**Which of the crystals of space group Imm2 that contain nitrogen has the wanted minimum direct gap**

The task is to find which of 10 crystals of space group Imm2 that contain nitrogen has a minimum direct gap of 2.753 eV, within 0.100 eV. The minimum direct gap is calculated for one candidate at a time with GLLB-SC in GPAW. The geometries used here come from an earlier relaxation with r2SCAN.

We already have the mean atomic mass for all candidates, as listed here.

```
candidate  mean atomic mass (u)
NaNO2                      17.2
YAlInN3                    45.5
Hf3Si3N8                   52.3
Ta3N5                      76.6
P3N5                       20.4
BaGe6N8                    45.7
SrSi6N8                    24.5
AlB2N3                     15.1
Si3Ge3N8                   29.6
BaSi6N8                    27.9
```

To choose the next candidate, the workflow relies on earlier results for crystals of space group Imm2 that contain nitrogen: in these, a higher mean atomic mass mostly comes with a smaller minimum direct gap.

We start with AlB2N3, which gives 5.653 eV. The result is above the target. We move to a crystal with a higher mean atomic mass, Hf3Si3N8 at 52.3 u, and obtain 3.758 eV. A straight line through the last two results puts the target at a mean atomic mass of about 72.0 u. Of the candidates left, Ta3N5 comes nearest (76.6 u), and it gives 2.809 eV. This is the crystal the search was looking for.